Biaxial strain in the (0001) plane required for a target volume per atom in MgZnSeS (P3m1)

This search determines the biaxial strain in the (0001) plane that gives MgZnSeS (P3m1) a volume per atom of 22.799 Å³ within 0.020 Å³. Each run is a WC calculation in SIESTA. Only the following settings can be computed: -1.5, -1, -0.5 and 0 %.

Starting at -0.5 %, the result is 22.956 Å³. The last result is too high. Given that stretching a crystal usually gives it more volume, the search moves to -1.5 %. This setting yields 22.663 Å³.

The linear estimate from the last two runs is about -1.04 %. The closest setting that can be run is -1 %, and it gives 22.811 Å³. The value falls inside the tolerance, which ends the search.